AgPt3 (Cmmm): adjusting strain along [001] under uniaxial stress to reach a required density

Problem: determine the strain along [001] under uniaxial stress that gives AgPt3 (Cmmm) a density of 18.927 g/cm³ ± 0.005 g/cm³. Method: PBEsol, as run in Quantum ESPRESSO 7.5. The admissible settings are -1.5, -1, -0.5 and 0 %, and no values between them are computed.

A first calculation at 0 % gives 18.859 g/cm³. The value so far is too low. Since stretching a crystal usually lowers its density, the next setting is -1 %, which gives 18.929 g/cm³. The target is reached within the tolerance after two runs, and the search ends here.